### Screening crystals that contain aluminium for a wanted value of effective electron mass

I search 15 crystals that contain aluminium for an effective electron mass of 0.103 mₑ, allowing 0.010 mₑ. One candidate at a time, I compute the effective electron mass with r2SCAN+D3(BJ) in VASP. The geometries come from a prior relaxation with PBEsol.

The table below shows the band gap for every candidate, taken from earlier calculations.

```
candidate     structure  band gap (eV)
Al2In3As4P           Cm          1.116
AlInO3               Cm          2.386
AlGa2InO6            Cm          2.474
AlIn4As5            R3m          0.454
Al3InSb2As2        Fmm2          0.903
Al5Sb4As            R3m          0.801
Al2SbAs           F-43m          0.929
Al4In6SbAs8P         P1          0.944
Al2CS              P3m1          2.026
AlGa4As5            I-4          1.290
AlIn4Sb5            R3m          0.407
Al3Sb2As          I-4m2          1.332
Al2GaSb2As         Imm2          0.852
AlGaInN3           Imm2          1.602
Al2In4As3P3        Pmm2          1.188
```

Among crystals that contain aluminium, a larger band gap has mostly gone with a larger effective electron mass in earlier results, and this guides my choice.

For AlGaInN3, my first candidate, I obtain 0.177 mₑ. To bring the value down I need a smaller band gap, so I calculate Al2In3As4P (1.116 eV) and find 0.083 mₑ. A straight line through the last two results puts the target at a band gap of about 1.219 eV. Of the crystals left, Al2In4As3P3 comes nearest (1.188 eV), and it gives 0.103 mₑ. The result is within the tolerance, so this is the crystal I wanted.